The target is a band gap of 0.7 eV, with a tolerance of 0.1 eV, among 11 crystals of space group Pnnm. Each candidate is calculated in turn with PBE in FLEUR. These calculations start from structures that had already been relaxed with PBEsol. Below, each candidate is shown with its mean atomic mass, which is available in advance.

| candidate | mean atomic mass (u) |
|---|---|
| RuS2 | 55 |
| FeSe2 | 71 |
| CaCl2 | 37 |
| FeAs2 | 69 |
| InTe | 121 |
| OsAs2 | 113 |
| InS | 73 |
| AlH3 | 8 |
| TaS2 | 82 |
| HfMoN2 | 76 |
| CuSe2 | 74 |

Within crystals of space group Pnnm, earlier results point to a smaller band gap for those with a higher mean atomic mass, in most cases. This serves as a guide in the search. A first calculation for AlH3 yields a band gap of 3.2 eV. Too high. The search turns to FeAs2, whose mean atomic mass of 69 u is higher, and finds 0.3 eV. Following a straight line through the previous two results, a mean atomic mass of about 61 u should hit the target. The candidate nearest to that is RuS2 (55 u), giving 0.7 eV. The search ends here, since this crystal meets the target of 0.7 eV.